## Searching crystals that contain lead for a wanted elastic constant C11

The question: which of 14 crystals that contain lead has an elastic constant C11 of 237 GPa, within 10 GPa? The elastic constant C11 is calculated with PBEsol in ABINIT, one candidate at a time. Previous calculations already give one property for each candidate. That property is the formation energy. The table shows it.

```
candidate         structure  formation energy (eV/atom)
PbSe              rock salt                      −0.538
CsPbF3     cubic perovskite                      −2.525
HfPbO3     cubic perovskite                      −2.577
SnPb2SeS2             P-3m1                      −0.513
Nb2PbO6               P-31m                      −2.420
Ba2ZrPbO6            P4/mmm                      −2.542
PbZrO3     cubic perovskite                      −2.482
PbTe              rock salt                      −0.374
RbPbI3     cubic perovskite                      −1.119
CaPbF4                 R-3m                      −3.172
CaPb2Bi2              P-3m1                      −0.226
PbS               rock salt                      −0.557
MgPb2SeS2             P-3m1                      −0.791
Ta2PbO6               P-31m                      −2.581
```

The trend holds within crystals that contain lead. Earlier results link a higher formation energy to a lower elastic constant C11 in most cases. So the formation energy guides the choice.

1. We start with HfPbO3. The result is 358 GPa.
2. Too high. The next choice is RbPbI3, whose formation energy is higher, at −1.119 eV/atom. Its result is 43 GPa.
3. The result is too low. Ba2ZrPbO6 has a lower formation energy, namely −2.542 eV/atom. It comes out at 275 GPa.
4. The linear estimate from the last two results is a formation energy of about −2.309 eV/atom. Among the remaining candidates, Nb2PbO6 is nearest, with −2.420 eV/atom. The result is 231 GPa.

This is the crystal we wanted. No further candidates are needed.